For TaN (P-62m), the goal is an in-plane stress of 17.0 GPa within 2.0 GPa, and PET-OMAD-S calculations in UPET are used to find the biaxial strain in the (0001) plane that achieves it. Only the settings -3, -1.5, +1.5 and +3 % were available for the calculations, and any answer must be drawn from them.

The first run, at −3 %, gives −20.9 GPa.

The value so far was too low. Because more stretching needs more tensile stress, the next run used −1.5 %, which gave −9.7 GPa.

Drawing a straight line through the last two results places the target near +2.1 %. The run at +1.5 %, the nearest possible setting, gives 9.0 GPa.

A linear estimate from the last two runs points to about +2.8 %, so we run at +3 %, the closest available setting, and obtain 17.2 GPa.

The value is therefore acceptable, and the search concludes after four runs in total.